Which of the crystals of space group P4/mmm that contain germanium had the wanted basal-plane Drude plasma energy

The goal was to find, among 12 crystals of space group P4/mmm that contain germanium, a crystal with a basal-plane Drude plasma energy of 3.00 eV, give or take 0.10 eV. Candidates were calculated one by one with PBEsol in the unnamed code. Below are the candidates together with their Fermi velocity, as found in earlier calculations.

\begin{tabular}{lr}
\hline
candidate & mean Fermi velocity (×10⁵ m/s) \\
\hline
HfTiGe2 & 3.53 \\
ZrVGe2 & 2.54 \\
TiVGe2 & 2.47 \\
InAg2Ge & 10.23 \\
ZrHfSiGe & 4.07 \\
HfNbGe2 & 4.03 \\
Ru2SiGe & 8.61 \\
CoNiGe2 & 3.77 \\
TiRu2Ge & 3.34 \\
HfRu2Ge & 2.68 \\
HfVGe2 & 2.52 \\
ZrTaGe2 & 4.58 \\
\hline
\end{tabular}

For crystals of space group P4/mmm that contain germanium, earlier results suggested that a higher Fermi velocity usually meant a higher basal-plane Drude plasma energy, so the search followed that lead.

1. First came HfVGe2, and its basal-plane Drude plasma energy turned out to be 3.14 eV.
2. Too high, and the search moved to a lower Fermi velocity, choosing TiVGe2 (2.47 ×10⁵ m/s), which gave 2.99 eV.

This was the crystal in question, since its value lay within the tolerance of the target.